At which biaxial strain in the (0001) plane does the density of Cu7Mo6 (R-3m) come to 10.135 g/cm³, within 0.020 g/cm³? This is determined by calculations with LDA in SIESTA. Runs can only be made at the following settings: 0, +1, +2 and +3 %.

Run 1 at 0 %: 10.272 g/cm³. Status: the value is too high. It is known that stretching a crystal usually lowers its density. Setting +1 % lies on the side this indicates, and its result is 10.147 g/cm³. This is within tolerance of the target, and the search ends.